### Choice of the pressure for a prescribed volume per atom of SbAsTe2S (R3m)

Objective: the pressure at which SbAsTe2S (R3m) has a volume per atom of 25.20 Å³, to within 0.09 Å³. Method: LDA as implemented in GPAW 26.7.0. Calculations are available only at the following settings: 0, 1, 2, 3 and 4 GPa.

Starting at 0 GPa, the calculation returns 25.67 Å³. The result so far is too high. Given that pressure lowers the volume per atom, 2 GPa is chosen next and yields 24.71 Å³. The linear estimate is 1.0 GPa. The nearest setting, 1 GPa, is calculated next and gives 25.15 Å³. The target of 25.20 Å³ is thus reached within tolerance after three runs.